**Which of the crystals of space group Pmma has the wanted maximum zone-centre phonon frequency without LO shift**

Target: maximum zone-centre phonon frequency without LO shift equal to 962.42 cm⁻¹ within 30.00 cm⁻¹, among 9 crystals of space group Pmma. Method PBEsol, code VASP 6.6.1, one candidate per run.

For reference, here is the mean nearest-neighbour distance of every candidate, taken from earlier calculations:

| candidate | mean nearest-neighbour distance (Å) |
|---|---|
| TaSbO5 | 1.939 |
| TiPd | 2.704 |
| PtW | 2.734 |
| AgMo | 2.661 |
| HfSnO4 | 1.971 |
| LaZrNO2 | 2.143 |
| IrMoO5 | 1.906 |
| CoPt | 2.579 |
| IrW | 2.714 |

For crystals of space group Pmma, previous results show a trend: larger mean nearest-neighbour distance, mostly lower maximum zone-centre phonon frequency without LO shift. The choice of candidates follows it.

PtW first: 186.92 cm⁻¹.

The result is too low. HfSnO4, whose mean nearest-neighbour distance is 1.971 Å and so smaller, gives 951.68 cm⁻¹.

That is close enough to 962.42 cm⁻¹ to be within the tolerance, so this crystal is the one sought.